Matching a target transverse speed of sound among crystals that contain cadmium

Calculations with PET-MAD-S 1.6 in UPET 0.3.1 were made for one candidate after another, to find among 13 crystals that contain cadmium one with a transverse speed of sound of 2.252 km/s within 0.040 km/s. The volume per atom of each candidate was known from earlier calculations and is listed in the table below.

| candidate | structure | volume per atom (Å³) |
|---|---|---|
| Mg3Zn2CdSe3S3 | Cm | 23.656 |
| CaMg2CdS4 | Cm | 25.330 |
| HfZnCdPd | Pmmm | 17.544 |
| Hf3CdN4 | Pm-3m | 11.892 |
| CdCu3SeS3 | Amm2 | 19.607 |
| CdPbTeSe | R3m | 28.731 |
| MgZnCd2Te4 | P-4m2 | 33.029 |
| Cd5Pb3Te8 | Cm | 35.980 |
| CdHgSeS | P3m1 | 27.507 |
| Cd2AsI | R-3m | 26.925 |
| Cd2Hg2TeSeS2 | Pm | 28.916 |
| ZnCdPb2As4 | I-4 | 28.213 |
| LuCdCuAs2 | P3m1 | 21.504 |

In earlier results for crystals that contain cadmium, those with a larger volume per atom had mostly shown a lower transverse speed of sound. The candidates were selected on this basis. Calculation began with Hf3CdN4, whose transverse speed of sound came out at 3.407 km/s. The value lay above the target. Mg3Zn2CdSe3S3, with a larger volume per atom of 23.656 Å³, was calculated next and gave 2.416 km/s. A linear estimate from the last two results placed the target near a volume per atom of 25.603 Å³. The closest remaining candidate was CaMg2CdS4, at 25.330 Å³, which gave 2.257 km/s. This crystal met the tolerance, and the search stopped after three runs.